For Ir (fcc), we look for the isotropic strain that gives a volume per atom of 14.29 Å³ within 0.08 Å³, using LDA calculations in the unnamed plane-wave code. Runs are possible only at -3, -2.5, -2, -1.5, -1, -0.5, 0, +0.5, +1, +1.5, +2, +2.5 and +3 %, and the search therefore stays within this set.

At -1.5 %, the first calculation yields 13.23 Å³. The current value is too low. Since a stretched lattice has more volume per atom, the search moves to 0 %, which gives 13.85 Å³. A linear estimate from the last two runs places the target near +1.06 %. We run at +1 %, the closest setting available, and obtain 14.27 Å³. That meets the tolerance, so no further run is needed.